This section determines the strain along [110] under uniaxial stress that brings the mean nearest-neighbour distance of GaInAs2 (P-4m2) to 2.568 Å within 0.001 Å. The calculations use PBE in GPAW. The setting must come from the list -1.5, 0, +1.5 and +3 %, as these are the only values at which a run is possible.

We start the search at 0 %, which gives 2.556 Å. The value so far is too low. Since stretching a crystal usually moves its atoms apart, the next run moves to +1.5 %, which gives 2.561 Å.

Drawing a straight line through the last two results, we expect the target at about +3.6 %. The nearest setting we can use is +3 %, which yields 2.567 Å. With this value inside the tolerance, the search stops. It takes three runs in all.